The share of Si replaced by Pb is varied until the lattice parameter c of SiGeSn2 (P-4m2) equals 6.1345 Å to within 0.0200 Å. Each run is a calculation with PET-OMat-S in UPET 0.3.1. Calculations are available only at the following settings: 0, 33.3, 66.7 and 100 %.

At 66.7 %, the starting point, the calculation returns 6.3898 Å.

The result lies above the target. To establish which way the value moves, a further run is made at 0 %. It yields 6.1387 Å.

The result matches the target within the tolerance, and the workflow stops after two runs.